## Target band gap of SnPb2Te2Se (Imm2) and the corresponding biaxial strain in the (010) plane

The question is at which biaxial strain in the (010) plane the band gap of SnPb2Te2Se (Imm2) comes to 0.50 eV, within 0.01 eV. It was answered by calculations with mBJ using VASP. The geometries were taken from an earlier relaxation with r2SCAN. The settings available for the runs are limited to -1.6, -0.8, 0, +0.8 and +1.6 %.

The first run, at 0 %, gave 0.61 eV. As the value was too high and the direction of change was not yet known, a second run was made at +1.6 %. It gave 0.70 eV.

A linear estimate from the last two runs places the target near −1.96 %. The run was made at −1.6 %, the closest setting available, and gave 0.49 eV. The target of 0.50 eV was thus met within the tolerance, and no further runs were made.